On the biaxial strain in the (001) plane needed for a given density in AlGaCu2O4 (C2/m)

To find the biaxial strain in the (001) plane that brings the density of AlGaCu2O4 (C2/m) to 5.521 g/cm³ within 0.005 g/cm³, runs with PBE in Quantum ESPRESSO 7.5 are made at several settings. Runs could be performed at -1.5, -1, -0.5 and 0 % and at no other settings.

The first run, at -0.5 %, gives 5.558 g/cm³.

Here the value was too high, and stretching a crystal usually lowers its density. The next setting chosen on that basis was 0 %, giving 5.523 g/cm³. The result falls within the tolerance, which concluded the search.